Search over 11 crystals of space group R3m for a maximum zone-centre phonon frequency without LO shift of 598.2 cm⁻¹, within 10.0 cm⁻¹. Method: SevenNet-0. Program: SevenNet 0.13.0. One candidate per run. The table lists the mean atomic mass of all candidates, known beforehand.

| candidate | mean atomic mass (u) |
|---|---|
| Hf2NiPtGe2 | 126.0 |
| HfVMoC2 | 69.9 |
| GaBP2 | 35.6 |
| AlInBiSb | 118.1 |
| AlGa4SbAs4 | 72.7 |
| Ti5Pt5Si2Ge3 | 99.3 |
| Ti2TaCo8W | 77.7 |
| In4Sb2AsP | 101.1 |
| NaTi4BiO8 | 39.4 |
| VCrCN | 32.2 |
| ZnCuIN | 67.5 |

For crystals of space group R3m, earlier results indicate that the maximum zone-centre phonon frequency without LO shift is mostly lower where the mean atomic mass is higher. The search uses this to decide which candidate to try. Starting with VCrCN gives a maximum zone-centre phonon frequency without LO shift of 634.7 cm⁻¹. This is too high. The next candidate is GaBP2, whose mean atomic mass is higher, at 35.6 u. It gives 594.7 cm⁻¹. This is the one that was looked for, with the target of 598.2 cm⁻¹ met.